## Candidate selection for a required shear modulus among crystals of space group Cc

This memo sets out a search among 11 crystals of space group Cc for a shear modulus of 41.8 GPa within 3.0 GPa, calculating one candidate at a time with PBE in the unnamed plane-wave code.

Previous calculations provide the volume per atom for each candidate, as follows.

| candidate | volume per atom (Å³) |
|---|---|
| BaSrIn2O5 | 16.788 |
| ZrTiN2O | 11.790 |
| Ge2SnN4 | 12.864 |
| ScBSO2 | 12.685 |
| GaCuSeS | 20.828 |
| Ge2SiN4 | 10.982 |
| YAlGaN3 | 13.088 |
| Ga2Te3 | 33.205 |
| Ga2Te2S | 30.398 |
| Cs3La3Si2Cl4 | 39.208 |
| Cs3La3Si2Br4 | 41.994 |

Among crystals of space group Cc, a larger volume per atom has generally gone with a lower shear modulus in earlier results, and the search is steered accordingly.

ZrTiN2O was calculated first and gives 85.7 GPa. Being too high, this points towards a larger volume per atom. The candidate Ga2Te2S, with a volume per atom of 30.398 Å³, gives 13.5 GPa. From the last two results, a linear estimate puts the target at a volume per atom of roughly 23.104 Å³. Among those left, GaCuSeS is nearest with 20.828 Å³. It yielded 32.2 GPa. The straight line through the two latest results meets the target at a volume per atom of about 15.915 Å³. Among the remaining crystals BaSrIn2O5, with 16.788 Å³, is closest, and its result is 40.0 GPa. That identifies the crystal sought. The search is complete after four runs.